# Finding the strain along [001] under uniaxial stress that gives CaS (rock salt) a chosen band gap

The question here is which strain along [001] under uniaxial stress sets the band gap of CaS (rock salt) to 4.08 eV, within 0.01 eV, and we answer it with G0W0@PBE calculations in VASP. The crystal structures come from an earlier relaxation with PBEsol. Only the settings -1.2, 0, +1.2 and +2.4 % are open to calculation.

We start at 0 % and obtain 4.04 eV.
Since the result is too low and one run does not fix the direction, a second run follows at +2.4 %. It gives 4.08 eV.
The result meets the target within the tolerance, and the search stops after two runs.